This memo tracks a search on NbCo4W (P-6m2). The shear strain between [0001] and [1-100] is varied until the mean nearest-neighbour distance is 2.4492 Å within 0.0010 Å. All runs use r2SCAN in VASP. Runs are possible at 0, +1.2, +2.4 and +3.6 % only.

First run, at 0 %: 2.4550 Å.

Run one was made at an extreme setting and came out too high. That leaves settings on one side only. +1.2 % is next, with a result of 2.4514 Å.

A linear estimate puts the target near +1.9 %. The run at +2.4 %, the nearest available, gives 2.4458 Å.

The search ends without a match. +1.2 % and +2.4 % are neighbours, and their results bracket 2.4492 Å. Both miss the tolerance. The closest is +1.2 % at 2.4514 Å. Linear interpolation puts the target near +1.7 %.